**Selection among crystals of space group I-4m2 by longitudinal speed of sound**

The aim is to identify, among 9 crystals of space group I-4m2, a crystal whose longitudinal speed of sound is 4.7 km/s within 0.1 km/s. Candidates are calculated sequentially with r2SCAN, using the unnamed code.

Values of mean nearest-neighbour distance for the candidates, as obtained in earlier calculations, are collected below.

| candidate | mean nearest-neighbour distance (Å) |
|---|---|
| HfNiRuSi2 | 2.43 |
| Hg5Se2S3 | 2.60 |
| SrNiWAs2 | 2.62 |
| HfPtRuSi2 | 2.46 |
| TiPtRuSi2 | 2.45 |
| MgHg4S5 | 2.53 |
| CaCoNiSn2 | 2.68 |
| CaCoNiSi2 | 2.43 |
| CdHg4S5 | 2.56 |

The selection relies on a trend seen in earlier results for crystals of space group I-4m2: a larger mean nearest-neighbour distance mostly accompanies a lower longitudinal speed of sound. Starting with TiPtRuSi2, the calculated longitudinal speed of sound is 5.8 km/s. With the value too high, the next choice is MgHg4S5, whose mean nearest-neighbour distance of 2.53 Å is larger. The calculation gives 3.5 km/s. A straight line through the last two results places the target at a mean nearest-neighbour distance of about 2.49 Å. Of the remaining candidates, HfPtRuSi2 comes closest, at 2.46 Å, and gives 5.5 km/s. The search concludes with no crystal identified. By the guiding rule and the values obtained in three runs, the mean nearest-neighbour distance of the wanted crystal should lie between 2.46 Å and 2.53 Å. Among the candidates not yet tried, none has a mean nearest-neighbour distance in that range. Of the results, HfPtRuSi2 came closest, at 5.5 km/s.